Screening of films that contain arsenic for a target electron affinity

I wanted to find out which of 9 films that contain arsenic had an electron affinity of 3.26 eV, within 0.04 eV. The candidates were calculated one at a time with MS2 in GPAW 26.7.0. The crystal structures used here had been relaxed beforehand with PBEsol. The following table gives the band gap of the candidates, which had been calculated earlier.

| candidate | crystal structure | film | band gap (eV) |
|---|---|---|---|
| Ga3AsP2(100) | I-4m2 | 3.9 Å | 1.97 |
| In2SbAs(110) | – | 9 Å, Sb at the surface | 0.70 |
| K4ZnAsP(11-20) | R3m | 11.3 Å | 0.81 |
| In3SbAs2(11-20) | P3m1 | 6.6 Å | 0.33 |
| Cd2AsI(11-20) | R3m | 4.5 Å | 2.37 |
| AlGa2As2N(100) | I-4m2 | 3.7 Å | 0.63 |
| GaAlAs2(11-20) | R3m | 16.1 Å | 1.14 |
| Ga2AsP(110) | – | 8 Å, P at the surface | 1.29 |
| GaAs(110) | zinc blende | 4.0 Å | 1.70 |

For films that contain arsenic, earlier results had shown that a larger band gap mostly went with a smaller electron affinity. The next candidate was chosen with this in mind.

1. For the first candidate, Ga2AsP(110), the electron affinity was 4.14 eV.
2. Since the result was above the target, I moved to a larger band gap and took Ga3AsP2(100) (1.97 eV). This gave 3.50 eV.
3. A linear estimate based on the last two results gave a band gap of about 2.23 eV. The closest remaining candidate, Cd2AsI(11-20) at 2.37 eV, gave 3.27 eV.

Since this was close enough to 3.26 eV, this crystal was the one looked for and the search ended after three runs.